For Ca3LiMgB3N6 (R-3m), we look for the biaxial strain in the (0001) plane that brings the density to 2.607 g/cm³, to within 0.007 g/cm³, using SevenNet-l3i5+D3(BJ) calculations in SevenNet. The available settings are limited to 0, +1.2, +2.4 and +3.6 %.

Run one is at 0 % and comes out at 2.737 g/cm³. The current value is too high. It is known that stretching a crystal usually lowers its density, so +1.2 % is the sensible next setting. It gives 2.693 g/cm³.

A linear estimate from the last two runs points to about +3.5 %. The closest setting we can use is +3.6 %, and it gives 2.603 g/cm³. That is within tolerance of the target, so the search stops here after three runs.